The task is to find, among 12 crystals of space group I4/mmm, a crystal with a density of 4.476 g/cm³, within 0.300 g/cm³. We calculate the density for one candidate after another, with PBEsol in the unnamed plane-wave code.

Each candidate comes with a known mean atomic mass, listed here.

| candidate | mean atomic mass (u) |
|---|---|
| Tl | 204 |
| MoSi2 | 51 |
| Mg | 24 |
| HfH2 | 60 |
| Ni | 59 |
| Ti3O4 | 30 |
| Ga3Sb | 83 |
| W | 184 |
| GeH2 | 25 |
| TaSi3 | 66 |
| KFe2Se2 | 62 |
| TiAl3 | 32 |

Earlier results for crystals of space group I4/mmm show that those with a higher mean atomic mass mostly have a higher density. We use this to guide the choice of candidates. For TaSi3, the first crystal we calculate, the density is 7.704 g/cm³. The result is above the target. We therefore choose a candidate with a lower mean atomic mass, namely GeH2 at 25 u, and obtain 4.474 g/cm³. With this, the target of 4.476 g/cm³ is met, and the search among the crystals ends.